Tuning the band gap of ZrHfMo4O16 (C2/m) by strain along [100] under uniaxial stress

The strain along [100] under uniaxial stress is sought at which ZrHfMo4O16 (C2/m) has a band gap of 2.730 eV, with a tolerance of 0.008 eV. Calculations with PBEsol in SIESTA decide the question. Runs can be performed at 0, +1, +2 and +3 %, and at no other setting.

Run 1: at 0 %, result 2.701 eV.

An extreme setting was used first and gave a value below the target. The search is thus confined to the settings on the opposite side, of which +1 % is taken next. It yields 2.708 eV.

Right direction, insufficient step. Next run at +2 %: 2.749 eV.

Settings +1 % and +2 % are adjacent, and the target 2.730 eV falls between their results. Neither lies within the tolerance. Closest setting: +2 %, with 2.749 eV. Estimated setting for the target, by linear interpolation: about +1.5 %.